Calculations with PBEsol+D3(BJ)+ATM in GPAW 26.7.0 are used to find, among 11 crystals that contain nitrogen, one with a density of 15.90 g/cm³ within 0.40 g/cm³. Each calculation treats a single candidate. The table below gives the known mean atomic mass of every candidate.

| candidate | mean atomic mass (u) |
|---|---|
| HfN (NiAs type) | 96 |
| HfN (rock salt) | 96 |
| Ta2CN (P4/mmm) | 97 |
| GaN (zinc blende) | 42 |
| Ta2N (CdI2 type) | 125 |
| TaN (rock salt) | 97 |
| HfN (zinc blende) | 96 |
| BN (wurtzite) | 12 |
| TaN (WC type) | 97 |
| CrN (zinc blende) | 33 |
| ZrTiN2 (P4/mmm) | 42 |

Among crystals that contain nitrogen, a higher mean atomic mass has mostly gone with a higher density in earlier results, and the choice is made accordingly.

The search begins with Ta2CN. Its density is 15.28 g/cm³. Since the value is too low, the search moves to a higher mean atomic mass and takes Ta2N (125 u), which yields 16.05 g/cm³. The crystal thus meets the target of 15.90 g/cm³, and no further candidate is examined.